# The density of NbVN2 (P3m1) as the biaxial strain in the (0001) plane is varied

At which biaxial strain in the (0001) plane does the density of NbVN2 (P3m1) come to 7.39 g/cm³, within 0.01 g/cm³? We answered this with PET-OMAD-S calculations in UPET 0.3.1. Only -1, -0.5, 0, +0.5 and +1 % are available as settings for the runs.

The first run, at −0.5 %, gives 7.51 g/cm³. It is known that stretching a crystal usually lowers its density. The result so far was too high, so the next setting was 0 %. This gave 7.45 g/cm³. The linear estimate is +0.50 %. The nearest setting we can use is +0.5 %. It gives 7.39 g/cm³. The search stops here, since the result matches 7.39 g/cm³ within the tolerance.